# Selection of a crystal with a specified band gap from crystals of space group R-3m that contain fluorine

The search concerned 14 crystals of space group R-3m that contain fluorine. A band gap of 2.25 eV, with a tolerance of 0.20 eV, was to be found, and the candidates were calculated one at a time at the PBE level with Quantum ESPRESSO. The formation energy of each candidate is known from earlier calculations and is listed below.

| candidate | formation energy (eV/atom) |
|---|---|
| LiAlF4 | -3.0439 |
| YAgF4 | -3.0430 |
| NaBiF4 | -2.5189 |
| Ca2PF | -2.0195 |
| CsNaF2 | -2.5670 |
| BaPbCl2F2 | -2.3114 |
| ScCuF4 | -2.7732 |
| SrCaF4 | -3.9238 |
| CdSnF4 | -2.2241 |
| KYF4 | -3.7087 |
| NaScF4 | -3.5159 |
| LiYF4 | -3.6112 |
| LiGaF4 | -2.5318 |
| Cs2HF | -1.4080 |

Earlier results for crystals of space group R-3m that contain fluorine show that those with a higher formation energy mostly have a smaller band gap. This is used to guide the choice of candidates.

A first calculation for BaPbCl2F2 gave 3.61 eV.

The value exceeds the target. Accordingly, Ca2PF, whose formation energy is higher at -2.0195 eV/atom, was calculated next and yielded 1.18 eV.

A linear estimate from the last two results indicated a formation energy of about -2.1480 eV/atom. The nearest remaining candidate, CdSnF4 (-2.2241 eV/atom), yielded 2.17 eV.

This crystal is therefore the one that was sought, and the search is ended.